The question here is at which biaxial strain in the (010) plane the strain normal to the plane of WMoN2 (Pmm2) comes to 0.45 %, to within 0.10 %. Calculations with PET-OMAD-S in UPET are used to find it. Calculations can be run only at the settings -1, -0.5, +0.5 and +1 %.

The first run, at +0.5 %, gives -0.58 %. The result is too low. Physics helps with the next choice here: a crystal that is stretched in a plane usually gets thinner across it. Following this, we move to -1 %, which gives 0.85 %.

If we draw a straight line through the last two results, it meets the target near -0.58 %. We therefore run at -0.5 %, the closest available setting, and obtain 0.38 %. Since this falls within the tolerance, the search ends after three runs.